GFN1-xTB calculations in tblite are used to find at which biaxial strain in the (001) plane the volume per atom of AlGa2As2P (Cm) equals 22.484 Å³, within 0.050 Å³. The accessible settings are limited to -2, -1, 0, +1 and +2 %, and no intermediate values can be run.

The search starts at 0 %, which gives 22.713 Å³.

So far the result is too high, and stretching a crystal usually gives it more volume. This points to −1 % as the next setting, which yields 22.451 Å³.

That result lies within the tolerance, so the search stops here after two runs.

By interpolation, the setting for exactly 22.484 Å³ is about −0.87 %.